The pressure at which YHF (half-Heusler) has a density of 4.65 g/cm³ (tolerance 0.03 g/cm³) is determined from a series of MACE-MPA-0 calculations with MACE 0.3.16. Calculations are available only at 0, 4, 8 and 12 GPa.

At 0 GPa, the calculation yields 4.40 g/cm³. The result is too low. The next setting, 8 GPa, was taken on the side indicated by the fact that pressure raises the density. It gave 4.87 g/cm³.

A straight line through the last two runs reaches the target at about 4.3 GPa. The nearest available setting is 4 GPa, which gives 4.66 g/cm³. This meets the target within the tolerance. No further runs were made.

All runs described above are listed below in the order in which they were carried out.

```
pressure (GPa)  density (g/cm³)
0                          4.40
8                          4.87
4                          4.66
```